The aim of this search is to find the share of Co replaced by Ni at which the bulk modulus of ZrHfCo4Si4 (Cmmm) reaches 190 GPa, within 1 GPa. Each run is a MACE-MPA-0 calculation in MACE. Runs are available only at the following settings: 0, 25, 50, 75 and 100 %.

Starting at 100 %, the calculation returns 160 GPa. With the first run at the edge of the available settings already too low, the search can only continue in one direction. It proceeds to 75 %, where the result is 166 GPa. The change was in the right direction but too small. Moving further, to 50 %, gives 174 GPa. The last step helped without going far enough, so the search goes on to 25 %. There the result is 181 GPa. The direction was right, and the next run goes further along it, to 0 %. The result there is 189 GPa. This value matches 190 GPa within the tolerance, which ends the search.